Reaching a target volume per atom for Al2O3 (R-3c) by adjusting the biaxial strain in the (0001) plane

In this example we search for a value of the biaxial strain in the (0001) plane. At that value, the volume per atom of Al2O3 (R-3c) should be 8.736 Å³, give or take 0.020 Å³. We use PBE in CP2K 2026.2 for every run. Only the following settings can be chosen for a run: -3.6, -2.4, -1.2 and 0 %.

First we try -3.6 %. We obtain 8.258 Å³. The current value is too low. Here the physics helps, since stretching a crystal usually gives it more volume. The next setting is therefore -1.2 %. It gives 8.581 Å³.

A straight line through the two latest points crosses the target at roughly 0.0 %. So we go to 0 %, the nearest setting. This gives 8.745 Å³. The result is close enough to the target of 8.736 Å³. We can stop the search now.